Which of 14 crystals that contain cadmium has a maximum zone-centre phonon frequency without LO shift of 614.4 cm⁻¹, within 10.0 cm⁻¹? The maximum zone-centre phonon frequency without LO shift is calculated with MACE-MPA-0 in MACE, one candidate at a time.

The table below gives the bulk modulus of every candidate, taken from earlier calculations.

| candidate | bulk modulus (GPa) |
|---|---|
| MgSc2Al2CdO8 (Pm) | 156.99 |
| Cd2Sn2SeS3 (Pm) | 59.51 |
| MgZnCd2S4 (P222_1) | 55.71 |
| Li6CdO4 (P4_2/nmc) | 80.92 |
| Cd2SnO4 (Pbam) | 135.61 |
| Mg2Zn3CdS6 (P3m1) | 59.95 |
| CdCu3O4 (P3m1) | 107.60 |
| Mg2Zn3CdO6 (Cm) | 112.10 |
| Na2CdSnO4 (P-6m2) | 63.85 |
| ZnCdCu2O4 (Cm) | 107.14 |
| CdPbO3 (cubic perovskite) | 96.84 |
| Cd3BiO8 (R-3m) | 24.95 |
| Zn2Cd2SO3 (P4/mmm) | 99.70 |
| CdGeN2 (P3m1) | 117.84 |

The choice is guided by a trend seen in earlier results for crystals that contain cadmium: where the bulk modulus is higher, the maximum zone-centre phonon frequency without LO shift is mostly higher.

The search begins with CdPbO3, and the result is 712.2 cm⁻¹. The result is above the target. The next candidate should have a lower bulk modulus, and Li6CdO4 (bulk modulus 80.92 GPa) gives 613.3 cm⁻¹. This crystal is the one sought, and the search ends.